### Crystals that contain chromium: locating a crystal with a prescribed band gap

Among 14 crystals that contain chromium, the aim was to find one with a band gap of 4.99 eV within 0.10 eV. The band gap was calculated for one candidate at a time with PBE0 in VASP. Before the properties were calculated, each structure had been relaxed at the PBE level. The search was guided by the known mean atomic mass of each candidate, given in the table below.

```
candidate,structure,mean atomic mass (u)
Cr4AlCuS8,F-43m,39.64
CrAgS2,R3m,56.00
K2MgCrF6,I4/mmm,26.85
NaCrP2S7,C2,32.85
CaNbCrPbO6,F-43m,48.82
BaNbCrPbO6,F-43m,58.54
K3Cr2AgO8,P-3m1,32.65
ZnCr2O4,spinel,33.34
LaYCr2O6,R3,42.78
ZnCr2Se4,spinel,69.32
SrNbCrPbO6,F-43m,53.57
ZnCr2S4,spinel,42.52
CsCrP2Se7,C2,72.70
K3NaCr2O8,P-3m1,26.59
```

Among crystals that contain chromium, earlier results showed that the band gap was mostly smaller where the mean atomic mass was higher, and candidates were chosen accordingly.

For ZnCr2S4, the first crystal calculated, the result was 2.42 eV.

Since the value fell short of the target, the next candidate had a lower mean atomic mass. This was K3NaCr2O8 (26.59 u), which gave 5.02 eV.

This crystal met the requirement, and the search ended after two runs.